## Picking one of the crystals of space group I4_1/a by its band gap

Here we search among crystals. There are 9 crystals of space group I4_1/a to choose from. We want a band gap of 1.57 eV (within 0.20 eV). Each calculation uses GPAW 26.7.0 with r2SCAN and covers one candidate. Before we start, here is the mean nearest-neighbour distance of each candidate, taken from earlier calculations.

| candidate | mean nearest-neighbour distance (Å) |
|---|---|
| AuSn4 | 2.9108 |
| Li4PH | 2.0062 |
| NaAlH4 | 1.7508 |
| HfGeO4 | 1.8376 |
| AuSb4 | 2.7127 |
| LiAlH4 | 1.7034 |
| CaZnF4 | 1.9921 |
| BiVO4 | 1.8427 |
| BaMoO4 | 1.9293 |

Among crystals of space group I4_1/a, a larger mean nearest-neighbour distance mostly goes with a smaller band gap. This guides our choice.

We start with NaAlH4. The result is 5.21 eV. Above the target, so the next candidate should have a larger mean nearest-neighbour distance. AuSb4, at 2.7127 Å, gives 0.00 eV. To bring the value up, the next candidate has a smaller mean nearest-neighbour distance: Li4PH (2.0062 Å). The result is 1.59 eV. So this is the crystal that matches the target of 1.57 eV. The search ends.